**Selection of a crystal with a given maximum zone-centre phonon frequency without LO shift from a set of crystals that contain titanium**

Calculations with PET-OMAD-S in UPET 0.3.1 are used to find, among 14 crystals that contain titanium, a crystal whose maximum zone-centre phonon frequency without LO shift equals 234.43 cm⁻¹ to within 20.00 cm⁻¹. Only one candidate is calculated at a time.

The candidates are listed below together with their bulk modulus, taken from earlier calculations.

| candidate | bulk modulus (GPa) |
|---|---|
| TiCu6W (Pmm2) | 168.5 |
| Ba2ZrTiO6 (Fm-3m) | 160.3 |
| ZrTiN2 (P-6m2) | 232.7 |
| Ti3NbSi4 (Pm) | 151.6 |
| HfTi2Mo3N6 (P3m1) | 300.8 |
| TiGa2Ag (P4/mmm) | 106.6 |
| HfTi3CN3 (R3m) | 249.6 |
| TiZnAg2 (Heusler) | 118.4 |
| Ti3W3Si4 (Amm2) | 198.8 |
| TiTaSi2 (P-6m2) | 161.8 |
| HfTi2NbN4 (P-6m2) | 258.1 |
| Ti4MoN5 (R-3m) | 283.5 |
| TiNbC2 (P4/mmm) | 256.2 |
| Ti3VC2N2 (R-3m) | 273.7 |

For crystals that contain titanium, a higher bulk modulus has been found in earlier results to go mostly with a higher maximum zone-centre phonon frequency without LO shift, and the selection was guided accordingly.

For TiTaSi2, the first candidate, the maximum zone-centre phonon frequency without LO shift is calculated to be 429.68 cm⁻¹.

As the value exceeds the target, a candidate with a lower bulk modulus is chosen, namely TiGa2Ag (106.6 GPa), which yields 242.11 cm⁻¹.

This is within the tolerance of the target, 234.43 cm⁻¹, and this crystal is therefore identified as the one sought. The search ended after two runs.